Target: a density of 6.439 g/cm³ for Al2CuAg (P-6m2), within 0.007 g/cm³. The setting varied is biaxial strain in the (0001) plane, and the density is calculated with PBEsol using the unnamed code. Only the following settings can be checked: -1.5, -1, -0.5 and 0 %.

A first calculation at 0 % returns 6.344 g/cm³.
So far the value is too low, and stretching a crystal usually lowers its density. On that basis -0.5 % is next. Outcome: 6.389 g/cm³.
Drawing a straight line through the last two results puts the target near -1.06 %. At -1 %, the nearest setting available, the result is 6.435 g/cm³.
The result meets the target (6.439 g/cm³) within tolerance. Search complete.